**A search of crystals that contain bismuth for a prescribed Young's modulus**

One of 11 crystals that contain bismuth is to be identified whose Young's modulus comes to 126.6 GPa, within 6.0 GPa. The candidates are calculated in turn with PBE in the unnamed code.

Values of the mean nearest-neighbour distance are available for every candidate from prior calculations. They are given in the table.

```
candidate           mean nearest-neighbour distance (Å)
HfPtBi (I4mm)                                    2.9219
Bi2SeO2 (I4/mmm)                                 2.5377
Ga4BiSb3 (I4mm)                                  2.8492
Al3In3Bi3AsP2 (Cm)                               2.5486
LaScAlBiO6 (R3)                                  2.0695
Li2NbBiO6 (R-3)                                  1.9869
TlBiTe2 (R-3m)                                   3.2518
KZr2BiO6 (C2/m)                                  2.1098
LiTi2BiO6 (P4/mmm)                               2.0874
KBiO2 (R-3m)                                     2.5451
KSn2BiO6 (Fm-3m)                                 2.2160
```

In earlier results for crystals that contain bismuth, the mean nearest-neighbour distance and the Young's modulus mostly move in opposite directions, a larger mean nearest-neighbour distance corresponding to a lower Young's modulus. This trend directs the search.

For KBiO2, the first candidate, the calculation gives 93.5 GPa. This is too low, so a crystal with a smaller mean nearest-neighbour distance is taken next: Bi2SeO2, with a mean nearest-neighbour distance of 2.5377 Å. It gives 64.4 GPa. The result for Bi2SeO2 moved away from the target, contrary to the rule of thumb, so the mean nearest-neighbour distance alone does not determine the outcome. The search continues. Being below the target, the result points to a crystal with a smaller mean nearest-neighbour distance. For KZr2BiO6, with 2.1098 Å, the calculation gives 87.1 GPa. Too low a result calls for a smaller mean nearest-neighbour distance. The candidate Li2NbBiO6, at 1.9869 Å, gives 185.1 GPa. Joining the two most recent results by a straight line indicates a mean nearest-neighbour distance of about 2.0603 Å. Among those left, LaScAlBiO6 (2.0695 Å) lies nearest and gives 125.6 GPa. The crystal sought has thereby been found, after five runs in total.